# A target minimum direct gap among crystals that contain oxygen

Calculations with DD-r2SCANH in VASP are run on one candidate at a time to find which of 9 crystals that contain oxygen has a minimum direct gap of 7.319 eV, within 0.200 eV. The calculations start from crystal structures that had previously been relaxed with PBEsol. The table below gives the mean atomic mass of each candidate, which was already known before the search began.

\begin{tabular}{lrr}
\hline
candidate & structure & mean atomic mass (u) \\
\hline
LaLuAl2O6 & P-3m1 & 46.4 \\
Na2AlH4ClO4 & P4/nmm & 14.7 \\
LiTaO2 & P6\_3/mmc & 55.0 \\
Na2BH4ClO4 & P4/nmm & 13.4 \\
Na2GaH4ClO4 & P4/nmm & 18.3 \\
BaMg2O3 & Immm & 39.0 \\
SrTiO3 & Amm2 & 36.7 \\
SrMg2O3 & Immm & 30.7 \\
Na2InH4ClO4 & P4/nmm & 22.0 \\
\hline
\end{tabular}

The choice of candidates followed a trend seen in earlier results for crystals that contain oxygen, where a higher mean atomic mass mostly comes with a smaller minimum direct gap.

1. For SrTiO3, the first crystal tried, the result is 4.136 eV.
2. Since the value lies below the target, the search moves to a lower mean atomic mass and takes Na2AlH4ClO4 (14.7 u), which yields 9.076 eV.
3. From a straight line through the previous two points, the target should correspond to a mean atomic mass of about 22.5 u. The candidate nearest to this is Na2InH4ClO4, with 22.0 u, which gives 7.374 eV.

This crystal is the one that was looked for, and the search stopped here.